Required biaxial strain in the (0001) plane for a target mean nearest-neighbour distance in Nb5N6 (P6_3/mcm)

The mean nearest-neighbour distance of Nb5N6 (P6_3/mcm) depends on the biaxial strain in the (0001) plane. Target: 2.1603 Å, tolerance 0.0020 Å. Each run is a MACE-MPA-0 calculation in MACE 0.3.16. The calculations cover -3, -1.5, 0, +1.5 and +3 %. No other settings are available.

We begin at 0 % and get 2.1679 Å. It is known that stretching a crystal usually moves its atoms apart. The value is too high, so -3 % is the next setting. It gives 2.1509 Å.

A straight line through the last two runs reaches the target at about -1.3 %. The nearest available setting is -1.5 %. It gives 2.1593 Å. This is within the tolerance. The search ends after three runs.